**Finding the thickness of a film with (100) faces that gives Sc2GeTe3Se (Imm2) a chosen electron affinity**

Our question is at what thickness of a film with (100) faces the electron affinity of Sc2GeTe3Se (Imm2) reaches 4.199 eV, allowing a tolerance of 0.009 eV. To answer it, we run calculations with r2SCAN in the unnamed code. It is important to know that the atomic positions and cell shapes came from an earlier relaxation with PBE. Only 5.8, 8.7, 11.6 and 14.5 Å are available as settings for the runs, and any answer must be chosen from among them.

A first run at 11.6 Å gives us 4.148 eV.

The value is below the target. Since one run does not show the direction, we try 8.7 Å next and get 4.138 eV.

The direction of the last step was wrong, so we switch to the other side with a run at 14.5 Å. This yields 4.197 eV.

The result lies within the tolerance, which means the search is finished. Reaching 4.199 eV took three runs.